We have 9 films that contain lithium, and we want the one whose band gap comes to 1.948 eV, give or take 0.050 eV. Each candidate gets its own PBEsol calculation in GPAW.

The table below lists the mean nearest-neighbour distance for each candidate, taken from earlier calculations.

\begin{tabular}{lrrr}
\hline
candidate & crystal structure & film & mean nearest-neighbour distance (Å) \\
\hline
Li3Bi(0001) & P6\_3/mmc & 16.9 Å & 2.7320 \\
Li3AuS2(010) & Ibam & 16.9 Å & 2.3907 \\
LiGaSeS(100) & Pmn2\_1 & 5.8 Å & 2.3287 \\
LiGaS2(100) & Pmn2\_1 & 13.3 Å & 2.2568 \\
Rb2LiRhCl6(10-10) & P-3m1 & 17.9 Å & 2.5566 \\
LiInTe2(11-20) & P3m1 & 11.3 Å & 2.7031 \\
Li3Au(110) & Fm-3m & 8.8 Å & 2.6779 \\
Na3LiS4(11-20) & P-6m2 & 4.3 Å & 2.3769 \\
Li2LuBiS4(010) & C2/m & 9.6 Å & 2.5296 \\
\hline
\end{tabular}

We can use a trend from earlier results: among films that contain lithium, when the mean nearest-neighbour distance goes up, the band gap mostly goes down. So when the band gap should be smaller, we pick a candidate whose mean nearest-neighbour distance is larger. Our first choice is Li3Au(110), and we get 0.000 eV. With the value below the target, LiGaS2(100) is tried next for its smaller mean nearest-neighbour distance of 2.2568 Å. The result is 2.215 eV. A straight line through the last two results puts the target at a mean nearest-neighbour distance of about 2.3076 Å. Of the crystals left, LiGaSeS(100) comes closest with 2.3287 Å, and it gives 1.930 eV. This is the crystal we were looking for, so the search ends here.